# Search for a target mean nearest-neighbour distance among crystals that contain tellurium

To find which of 11 crystals that contain tellurium reaches a mean nearest-neighbour distance of 2.4927 Å to within 0.0200 Å, candidates were calculated in turn using PBEsol as implemented in Quantum ESPRESSO 7.5.

Each candidate's mean atomic mass, which is known in advance, appears in the following table.

```json
[
  {"candidate": "NbCu3Te4", "structure": "P-43m", "mean atomic mass (u)": 99},
  {"candidate": "NiPdTe2Se2", "structure": "P2", "mean atomic mass (u)": 96},
  {"candidate": "Cd3Te2S", "structure": "P-3m1", "mean atomic mass (u)": 104},
  {"candidate": "Mg8Hg4TeSe4S7", "structure": "P3m1", "mean atomic mass (u)": 69},
  {"candidate": "Sn3PbTe4", "structure": "Pm-3m", "mean atomic mass (u)": 134},
  {"candidate": "RuTe2", "structure": "Pa-3", "mean atomic mass (u)": 119},
  {"candidate": "NaLiGa2Te4", "structure": "I-4", "mean atomic mass (u)": 85},
  {"candidate": "Hg4TeSe2S", "structure": "Pm", "mean atomic mass (u)": 140},
  {"candidate": "CaZnTeSe", "structure": "R3m", "mean atomic mass (u)": 78},
  {"candidate": "Hg3Te2S", "structure": "P3m1", "mean atomic mass (u)": 148},
  {"candidate": "GeSnTe2", "structure": "Cm", "mean atomic mass (u)": 112}
]
```

In earlier results for crystals that contain tellurium, the mean atomic mass and the mean nearest-neighbour distance mostly rise together, and this relation guided which candidate came next.

1. The initial candidate, Hg3Te2S, has a calculated mean nearest-neighbour distance of 2.6770 Å.
2. The result lies above the target, and the search moves to a lower mean atomic mass. For RuTe2 (119 u) the calculation yields 2.6472 Å.
3. The value being too high, the search turns to NbCu3Te4, which has a lower mean atomic mass (99 u). Its calculated value is 2.5915 Å.
4. This is too high, so a crystal with a lower mean atomic mass is taken next: NaLiGa2Te4, with a mean atomic mass of 85 u. It gives 2.6908 Å.
5. The value for NaLiGa2Te4 departs from the expected trend, and the mean atomic mass is therefore not all that counts. Since the value exceeds the target, the next candidate is Mg8Hg4TeSe4S7, whose mean atomic mass is lower at 69 u. Its result is 2.5091 Å.

This crystal is therefore the one that was sought, and the search ended there.